Finding the biaxial strain in the (001) plane at which NaMgSb (P4/nmm) reaches a target density

At what biaxial strain in the (001) plane does NaMgSb (P4/nmm) reach a density of 3.36 g/cm³, within 0.01 g/cm³? Calculations with PBE in VASP 6.6.1 can answer that, as follows. Of all the settings one might want, only -3.6, -2.4, -1.2 and 0 % can actually be computed.

The first calculation is at -3.6 % and yields 3.55 g/cm³. So far the result is too high, and because stretching a crystal usually lowers its density, the search moves to -1.2 %. That run gives 3.42 g/cm³. A linear estimate based on the last two runs suggests -0.1 %. The closest setting is 0 %, and the calculation there gives 3.36 g/cm³. This result is close enough to 3.36 g/cm³, and the search ends after three runs.

The full list of runs, in the order they were carried out, is below.

| strain (%) | density (g/cm³) |
|---|---|
| -3.6 | 3.55 |
| -1.2 | 3.42 |
| 0 | 3.36 |